To find the pressure for which the lattice parameter c of Ba2TeO (P3m1) is 8.4054 Å (within 0.0030 Å), I ran a series of PBE calculations in CP2K. Only 0, 1.5, 3 and 4.5 GPa can be used as settings.

Starting at 0 GPa, I obtain 8.4730 Å. The value so far is too high. Since pressure usually shortens the lattice parameters, I moved to 1.5 GPa, which gave 8.4498 Å. A straight line through the last two runs reaches the target at about 4.4 GPa. The nearest available setting is 4.5 GPa, which gives 8.4054 Å. That is close enough to the target of 8.4054 Å, and no further runs were needed.